### Finding the wanted band gap among crystals that contain selenium

The question is which of 15 crystals that contain selenium has a band gap of 1.07 eV, within 0.10 eV. I calculate the band gap with TASK in GPAW 26.7.0, one candidate at a time. The geometries are those relaxed with r2SCAN, a separate step with another method.

I start from the known mean atomic mass of the candidates, listed here.

| candidate | structure | mean atomic mass (u) |
|---|---|---|
| AlAgSiTe2Se2 | C2 | 82.30 |
| Zn2TeSe | P3m1 | 84.33 |
| Ge2Sn2TeSe3 | P4/mmm | 93.40 |
| YTlSe2 | R-3m | 112.81 |
| SnPb5Se6 | C2/m | 135.71 |
| Mg7Zn2CdSe4S6 | P1 | 46.08 |
| ZrSeO | P4/nmm | 62.06 |
| ZnCu2GeSe4 | I-42m | 72.62 |
| Be4Te3Se | P-4m2 | 62.23 |
| MgZn2Se2S | Imm2 | 57.51 |
| GaSe | I4/mcm | 74.35 |
| Al2Se3 | I4_1md | 58.18 |
| Cd6Te3Se2S | P3m1 | 103.94 |
| KFeSe2 | C2/c | 63.22 |
| Zn3CdSe4 | Pmm2 | 78.05 |

For crystals that contain selenium, earlier results show the band gap mostly falling as the mean atomic mass rises. I use this to pick the next candidate. My first calculation is for MgZn2Se2S and gives 3.46 eV. That is too high, so I take a crystal with a higher mean atomic mass next: Cd6Te3Se2S, whose mean atomic mass is 103.94 u. It gives 1.38 eV. The linear estimate from the last two results points to a mean atomic mass of about 110.86 u. YTlSe2 is nearest among those left, with 112.81 u, and comes out at 2.42 eV. Against the rule of thumb, YTlSe2 takes me further from the target. Clearly more than the mean atomic mass matters. Since the result lies above the target, I pick SnPb5Se6, whose mean atomic mass is higher at 135.71 u. It gives 1.00 eV. It falls within the tolerance, so this crystal is the one, found after four runs.